Here the task is to tune the share of Cu replaced by Ni until the volume per atom of AlCu3 (Fm-3m) is 11.34 Å³, within 0.01 Å³. The runs are done with PET-OMat-S in UPET 0.3.1. In this exercise, calculations are limited to 0, 16.7, 41.7, 91.7 and 100 %.

Starting at 91.7 %, we obtain 11.36 Å³.

We are above the target. To find out which direction helps, we run at 100 % as well, which gives 11.30 Å³.

Between 91.7 % and 100 % there is no other setting to try, and the target of 11.34 Å³ falls between their results. Neither result is within the tolerance. We report 91.7 % as the closest, with 11.36 Å³, and note that a straight line between the two results crosses 11.34 Å³ at about 94.5 %.